The question was at which biaxial strain in the (001) plane the maximum zone-centre phonon frequency without LO shift of Cu2HgSiTe4 (I-42m) would reach 350.16 cm⁻¹, within 0.80 cm⁻¹. Calculations with PBEsol in VASP 6.6.1 were used to answer it. Calculations could be performed at -3.6, -2.4, -1.2 and 0 %, and at these settings alone.

The first run, at -1.2 %, gave 355.32 cm⁻¹. As the result lay above the target and the direction was not yet known, a second run was made at -2.4 %. This gave 360.79 cm⁻¹. A straight line through the last two runs reached the target at about -0.1 %. The nearest available setting was 0 %, which gave 349.61 cm⁻¹. The result was therefore close enough to the target of 350.16 cm⁻¹, and no further runs were made.

The runs described above are listed in the table below in the order in which they were carried out.

| strain (%) | max. phonon at Γ, no LO shift (cm⁻¹) |
|---|---|
| -1.2 | 355.32 |
| -2.4 | 360.79 |
| 0 | 349.61 |